The task is to find which of 13 crystals of three elements has a density of 6.719 g/cm³, within 0.200 g/cm³. The density is calculated for one candidate at a time with PBE in VASP. Known values of the mean atomic mass are available for all candidates and are given in the following table.

\begin{tabular}{lr}
\hline
candidate & mean atomic mass (u) \\
\hline
HfB5C2 (P6/mmm) & 32.1 \\
Ga2Ge2Se3 (P-62m) & 74.5 \\
RbCdF3 (cubic perovskite) & 51.0 \\
CdCo2Se3 (P6/mmm) & 77.9 \\
MnBe3Te4 (P-43m) & 74.0 \\
TiCl2F (P-6m2) & 34.4 \\
CdSb2O2 (P6/mmm) & 77.6 \\
Ge2Sb2Se (P2\_1/m) & 93.6 \\
In3SbTe2 (P-3m1) & 120.2 \\
Zn2BeO3 (R-3m) & 31.3 \\
ZnBe4Se (P4/mmm) & 30.1 \\
CuAu2Rh5 (P1) & 121.5 \\
CaC4O4 (I4\_1/amd) & 16.9 \\
\hline
\end{tabular}

The selection relies on a trend seen in earlier results for crystals of three elements: a higher mean atomic mass mostly accompanies a higher density. For the first candidate, RbCdF3, the density comes out as 4.641 g/cm³. Since the value falls short of the target, the search moves to a higher mean atomic mass and takes CdSb2O2 (77.6 u). Its result is 5.817 g/cm³. From the last two results, a linear estimate locates the target at a mean atomic mass of about 98.0 u. Ge2Sb2Se, at 93.6 u, is the closest candidate left and gives 5.548 g/cm³. Contrary to expectation from the mean atomic mass, the result for Ge2Sb2Se is further from the target. The search proceeds with the remaining candidates. Since the value falls short of the target, the search moves to a higher mean atomic mass and takes In3SbTe2 (120.2 u). Its result is 6.602 g/cm³. The value is within the tolerance of the target, so this is the crystal that was looked for, and four runs were needed.